For ZnGa2O4 (spinel), the strain along [111] under uniaxial stress is sought at which the minimum direct gap equals 4.321 eV, within 0.020 eV. Calculations with HSE06@PBE, carried out in GPAW, provide the answer. Before these calculations, the structures were relaxed with a different method, PBEsol. Calculations can be performed only at the following settings: 0, +1.2, +2.4 and +3.6 %.

At 0 %, the starting point, the result is 4.452 eV. The first run used a setting at one end of the available range, and its result was too high. Only settings on one side therefore remain, and the next run uses +2.4 %, which gives 4.255 eV. On a linear estimate from the preceding two runs, the target should be met near +1.6 %. The next run is at +1.2 %, the nearest setting available, and gives 4.358 eV. No available setting meets the tolerance. The results for +1.2 % and +2.4 %, which are neighbours, enclose the target of 4.321 eV, and linear interpolation between them places it at about +1.6 %. The nearest result is that of +1.2 %, namely 4.358 eV.